Target: a maximum zone-centre phonon frequency without LO shift of 287.65 cm⁻¹, within 8.00 cm⁻¹, among 14 crystals that contain tellurium. Candidates are calculated sequentially with r2SCAN+D3(BJ) in the unnamed plane-wave code. The table below gives the known mean atomic mass of every candidate.

| candidate | structure | mean atomic mass (u) |
|---|---|---|
| Cd4Hg2Te3Se3 | P3m1 | 122.54 |
| PTeI | P3m1 | 95.16 |
| HfTe2 | CdI2 type | 144.56 |
| Ga4Te3Se | Pm | 92.58 |
| ScSbTeSe2 | R3m | 90.45 |
| Sb4TeSe5 | Cm | 100.95 |
| BiTeF | P6_3mc | 118.53 |
| Hg3TeS2 | I-4m2 | 132.25 |
| Zr3Te5Se | R3 | 110.07 |
| BiTeBr | P6_3mc | 138.83 |
| AsTeS2 | P1 | 66.66 |
| Ti3Te5Se | R3 | 95.62 |
| MoTeS | R3m | 85.20 |
| Sb2Te3 | R-3m | 125.26 |

Among crystals that contain tellurium, a higher mean atomic mass has mostly gone with a lower maximum zone-centre phonon frequency without LO shift in earlier results. The search uses this to decide which candidate to try. The calculation for Hg3TeS2, the first candidate, yields a maximum zone-centre phonon frequency without LO shift of 250.52 cm⁻¹. As the value falls short of the target, a crystal with a lower mean atomic mass is chosen next. This is BiTeF, at 118.53 u, and the result is 216.47 cm⁻¹. This goes against expectation: BiTeF brings the value further from the target, so factors other than the mean atomic mass play a part. The search proceeds. As the value falls short of the target, a crystal with a lower mean atomic mass is chosen next. This is Ti3Te5Se, at 95.62 u, and the result is 277.58 cm⁻¹. Linear estimate for the mean atomic mass at the target: about 91.84 u. Nearest remaining candidate: Ga4Te3Se, at 92.58 u, giving 291.50 cm⁻¹. This is the crystal the search was looking for, so it ends here.